# Which of the crystals that contain aluminium reaches a given net spin moment per atom

Which of 13 crystals that contain aluminium has a net spin moment per atom of 0.35 μB, within 0.02 μB? We calculate the net spin moment per atom with TPSS in VASP 6.6.1, one candidate after another. The calculations start from crystal structures relaxed with PBE. Previous calculations already determine the density of states near the Fermi level for every candidate, which the table summarises.

| candidate | structure | DOS within 0.2 eV of the Fermi level (states/eV per atom) |
|---|---|---|
| TiAlP2 | P-4m2 | 0.71 |
| La2AlFeO6 | P4/mmm | 0.26 |
| Mn3Al | Fm-3m | 0.83 |
| Al5Co4Ni | P4/m | 0.46 |
| AlCo6Mo | P4/mmm | 1.15 |
| La2AlRuO6 | P4/mmm | 0.22 |
| AlFeBi2O6 | Fm-3m | 0.68 |
| Al3Co2Ni | P-3m1 | 0.34 |
| TiAlSb2 | P-4m2 | 0.81 |
| La2AlFeO6 | Fm-3m | 0.72 |
| RbAlCuN2 | P-4m2 | 0.33 |
| Y2AlFeO6 | Fm-3m | 0.39 |
| Sc2AlFeO6 | Fm-3m | 0.34 |

The choice follows a trend from earlier results for crystals that contain aluminium: where the density of states near the Fermi level is higher, the net spin moment per atom is mostly larger as well.

We begin with Y2AlFeO6, which gives 0.10 μB. The value falls short of the target, so we move to AlFeBi2O6, whose density of states near the Fermi level of 0.68 states/eV per atom is higher. It gives 0.36 μB. This crystal meets the target of 0.35 μB, and the search stops.